Among 12 crystals that contain cadmium, a crystal is sought whose formation energy is -1.0479 eV/atom, to within 0.0400 eV/atom. For this purpose the formation energy is calculated candidate by candidate with LDA using CP2K 2026.2. The mean atomic mass of each candidate is already known and is listed in the table below.

```
candidate       structure  mean atomic mass (u)
Cd3Te2Se             C2/m                 111.9
CdCl2                R-3m                  61.1
ZnCd5SeS5              P2                  72.2
ZnCdSeS              P3m1                  72.2
CdSnO2               P4mm                  65.8
Cd4TeSe3             Pmm2                 101.8
CdGeP2              I-42d                  61.7
Cd2SeS               P3m1                  84.0
CdBiS2Cl             Pnma                  84.2
Mg2ZnCdTe4           P3m1                  92.1
ZnCdO2               Pmmm                  52.4
Al2GaCd3Bi3Te3         Cm                 122.6
```

The choice is guided by a trend seen in earlier results for crystals that contain cadmium: among them, a higher mean atomic mass mostly goes with a higher formation energy.

1. The calculation is first performed for Cd3Te2Se, yielding a formation energy of -0.3091 eV/atom.
2. This result is too high, so a crystal with a lower mean atomic mass is taken next: CdSnO2, with a mean atomic mass of 65.8 u. It gives -1.0602 eV/atom.

The target of -1.0479 eV/atom is met within the tolerance, and the search among the crystals ends here.